# SiC (wurtzite) and its band gap: a scan of pressure

At which pressure does the band gap of SiC (wurtzite) come to 2.247 eV, within 0.008 eV? Calculations with PBE, run in VASP, are used to find out. Calculations are available only at 0, 5, 10 and 15 GPa.

The search begins at 0 GPa, which gives 2.303 eV. With the first result too high at an end of the range, only one side of the settings was left to try. Setting 10 GPa came next and yielded 2.225 eV. On a linear estimate from the two latest runs, the target lies near 7.2 GPa. The nearest setting is 5 GPa, giving 2.263 eV. The search stops here with no setting inside the tolerance. Between the neighbouring settings 5 GPa and 10 GPa the result passes 2.247 eV, and a straight line through the two results reaches it at roughly 7.1 GPa. The closest actual result is that of 5 GPa, 2.263 eV.